The target is a mean nearest-neighbour distance of 2.433 Å for WMo3Se2S6 (P3m1), within 0.002 Å. The setting to vary is the biaxial strain in the (0001) plane. Each run uses PBE+D3(BJ) in GPAW 26.7.0. We can run the calculation at 0, +1.5, +3 and +4.5 %, and at no other setting.

A run at 0 % comes first. It returns 2.423 Å. The value so far is too low. We know that stretching a crystal usually moves its atoms apart. The next setting is therefore +3 %. It gives 2.445 Å.

Draw a straight line through the last two points. It meets the target near +1.4 %. At +1.5 %, the closest setting, we get 2.434 Å. This is within the tolerance. The search ends.